For MoS2 (single layer), the strain along the line at right angles to a shortest lattice vector under uniaxial stress is varied until the minimum direct gap is within 0.01 eV of 1.97 eV. All runs use LDA in CP2K 2026.2. Runs exist for -1.6, -0.8, 0, +0.8 and +1.6 % only. Other settings are not covered.

Run 1: 0 %, result 1.88 eV. The value is below the target, and the direction of change is not yet known. A second run at +0.8 % gives 1.85 eV. The last two runs, joined by a straight line, give an estimate of -2.40 %. At -1.6 %, the nearest setting available, the result is 1.97 eV. With 1.97 eV at -1.6 %, the target of 1.97 eV is met after three runs.